Determination of the pressure that yields a prescribed lattice parameter a in TaInAg2O5 (P4mm)

At which pressure does the lattice parameter a of TaInAg2O5 (P4mm) come to 3.975 Å, within 0.004 Å? This is determined below with PBE in VASP 6.6.1. The settings considered here are restricted to 0, 5, 10 and 15 GPa.

A first calculation at 10 GPa gives 3.949 Å.

It is known that pressure usually shortens the lattice parameters. With the current value too low, the calculation was therefore repeated at 5 GPa, which yielded 3.972 Å.

With this value, the target of 3.975 Å is met within the tolerance, so the search was ended after two runs.